In this exercise, the band gap of 13 crystals of space group P3m1 is calculated candidate by candidate with HSEsol in VASP 6.6.1, until one is found at 3.66 eV within 0.20 eV. Before these calculations, the structures were relaxed with a different method, LDA.

The table below gives the mean atomic mass of every candidate, which is known beforehand.

```
candidate	mean atomic mass (u)
Hg6Te2SeS3	136.16
Ga2AsP	61.34
LaYO3	55.16
In2AsP	83.88
Al3Ga3Sb5N	76.08
Mg3SeS2	36.00
Zn6Te2SeS3	68.55
Al2InSb3	89.01
Si3Sn	50.74
GaInSbAs	95.31
Mg6Te2SeS3	48.02
Si3Ge3Sn2	67.45
Hg2TeSe	151.94
```

Among crystals of space group P3m1, a higher mean atomic mass has mostly gone together with a smaller band gap in earlier results. We use this tendency to choose among the candidates.

We begin with Hg2TeSe, for which the calculation gives 0.00 eV. The value lies below the target, which points to a crystal with a lower mean atomic mass. For Al3Ga3Sb5N, with 76.08 u, the result is 0.00 eV. This is too low, so a crystal with a lower mean atomic mass is taken next: Mg6Te2SeS3, with a mean atomic mass of 48.02 u. It gives 2.27 eV. Too low a value calls for a lower mean atomic mass. The next candidate is Mg3SeS2, at 36.00 u, and it yields 3.79 eV. For Mg3SeS2 we obtain 3.79 eV, which satisfies the condition. This concludes the search after four runs.